## Matching a required minimum direct gap among crystals that contain antimony

Among 8 crystals that contain antimony, one with a minimum direct gap of 0.786 eV to within 0.010 eV is sought. Each candidate in turn is calculated with PBE+D3 in GPAW. For each candidate the formation energy is already known from earlier work of this kind and appears in the table that follows.

```
candidate          formation energy (eV/atom)
Al2SbAs (P3m1)                         -0.278
Al4SbAs2P (Pm)                         -0.411
Al2SbP (P-4m2)                         -0.333
Al4SbAs3 (Amm2)                        -0.372
SbI3 (R-3)                             -0.658
Al3SbAs2 (P3m1)                        -0.340
Ga4SbAs2P (I-42m)                      -0.314
Al3SbP2 (P3m1)                         -0.407
```

The choice of candidates rests on earlier results for crystals that contain antimony: in these, a higher formation energy usually comes with a smaller minimum direct gap. The calculation for the first candidate, SbI3, yields 2.055 eV. Too high a result calls for a higher formation energy. The choice falls on Al3SbAs2, whose formation energy is -0.340 eV/atom, and it gives 0.706 eV. The last two results, joined by a straight line, point to a formation energy of about -0.359 eV/atom. The next candidate is Al4SbAs3, whose formation energy of -0.372 eV/atom comes closest, and it gives 0.791 eV. It is thus the crystal that was looked for.